### Search over biaxial strain in the (100) plane for a target volume per atom of Mg2ZnCdO4 (P4/mmm)

The question addressed is at which biaxial strain in the (100) plane the volume per atom of Mg2ZnCdO4 (P4/mmm) reaches 11.04 Å³, within 0.01 Å³. This is answered by PW91 calculations in SIESTA. For this question, results can be obtained at -1.5, -1, -0.5 and 0 % only.

A first run was made at 0 %, giving 11.10 Å³. The value obtained so far is too high. Since stretching a crystal usually gives it more volume, the next run is made with -0.5 %, which gives 11.04 Å³. This agrees with the target of 11.04 Å³ within the tolerance. The search is therefore completed, after two runs.